For Si (diamond), the strain along [110] under uniaxial stress is sought at which the band gap equals 0.33 eV to within 0.02 eV. The runs use PBEsol in Elk 10.4.9. Calculations can be done at 0, +1.5, +3 and +4.5 % and at no other setting.

The search begins at +4.5 %, with a result of 0.00 eV. A value that is too low at the outermost setting leaves a single direction open. The search therefore continues with +1.5 % and obtains 0.33 eV. With this value the target of 0.33 eV is met, and no further run is needed.